Find the share of Bi replaced by Y for which the band gap of BiCl3 (ReO3 type) is 3.937 eV, to within 0.100 eV. The band gap comes from PBE calculations in GPAW. The crystal structures were relaxed beforehand with r2SCAN, a different method from the one used here. The available settings are 0, 25, 50, 75 and 100 %. There are no runs at any other setting.

The first calculation, at 0 %, yields 1.142 eV. We started at one end of the settings and landed too low. So the search continues on the only side left, with 50 %, giving 2.523 eV.

Same direction, one step further: 75 %, with 3.733 eV. Closer, but not there yet. Further in the same direction, at 100 %, we get 3.982 eV. That is close enough to 3.937 eV, within the tolerance, so the search ends after four runs.